Finding the biaxial strain in the (0001) plane at which LaCuO2 (R-3m) reaches a given volume per atom

The task is to determine the biaxial strain in the (0001) plane that brings the volume per atom of LaCuO2 (R-3m) to 18.440 Å³, allowing a deviation of 0.030 Å³. Each run is an r2SCAN calculation in the unnamed code. Consider only -1.5, -0.75, 0, +0.75 and +1.5 %, since runs at any other setting are not possible here.

Start with 0 %. The result is 18.090 Å³. The current result is too low. It is known that stretching a crystal usually gives it more volume. The search therefore moves to +1.5 %, which gives 18.424 Å³. This meets the target of 18.440 Å³ within the tolerance. The search ends after two runs.